**A search of films that contain gallium for a prescribed electron affinity**

Among 10 films that contain gallium, one is sought whose electron affinity equals 3.80 eV to within 0.03 eV. Candidates are calculated in turn with PBE+D3(BJ), using Quantum ESPRESSO. These calculations start from structures that had been relaxed with PBE.

The table below gives, for each candidate, the band gap obtained in earlier calculations.

| candidate | crystal structure | film | band gap (eV) |
|---|---|---|---|
| GaInAsP(11-20) | R3m | 12.4 Å | 0.94 |
| AlGaSbP(11-20) | – | 8 Å, Sb at the surface | 1.19 |
| Ga2In2SbAsN2(11-20) | – | 8 Å, Sb at the surface | 0.42 |
| AlGa2SbPN(010) | – | 7 Å, Sb at the surface | 1.50 |
| GaInAsN(11-20) | – | 8 Å, As at the surface | 0.52 |
| Ga2SbAs(11-20) | R3m | 8.5 Å | 0.76 |
| AlGa2P2N(010) | – | 7 Å, P at the surface | 1.74 |
| Al2Ga2BiSbP2(11-20) | – | 8 Å, Bi at the surface | 1.07 |
| Al2Ga2SbP2N(11-20) | – | 8 Å, N at the surface | 1.30 |
| AlGaPN(11-20) | P3m1 | 7.0 Å | 1.46 |

The selection is guided by a trend found earlier for films that contain gallium: those with a larger band gap tend to have a smaller electron affinity. Starting with AlGaSbP(11-20), one obtains an electron affinity of 3.87 eV. This is too high, so a crystal with a larger band gap is taken next: Al2Ga2SbP2N(11-20), whose band gap is 1.30 eV. It gives 3.95 eV. This runs counter to the guiding tendency: Al2Ga2SbP2N(11-20) is further from the target than before. The band gap accounts for the result only in part, and the search continues. As the result exceeds the target, the next candidate should have a larger band gap. AlGa2SbPN(010), with 1.50 eV, gives 3.62 eV. On a linear estimate from the two most recent results, the target corresponds to a band gap near 1.39 eV. The closest remaining candidate is AlGaPN(11-20), at 1.46 eV. Its result is 3.79 eV. With 3.79 eV, AlGaPN(11-20) reaches the target after four runs.